At which biaxial strain in the (110) plane does the in-plane stress of AlRu (CsCl type) come to 3.036 GPa? The tolerance is 0.600 GPa. To answer this, I ran vdW-DF3-opt2 calculations in Quantum ESPRESSO 7.5. The set of possible settings is -1.5, -0.75, +0.75 and +1.5 %, and no others can be run.

The search begins at -1.5 %. Here the result is -6.598 GPa.

So far the result is too low. Since more stretching needs more tensile stress, the next setting should be +0.75 %. The run with +0.75 % gives 2.953 GPa. This is within the tolerance. The search is complete.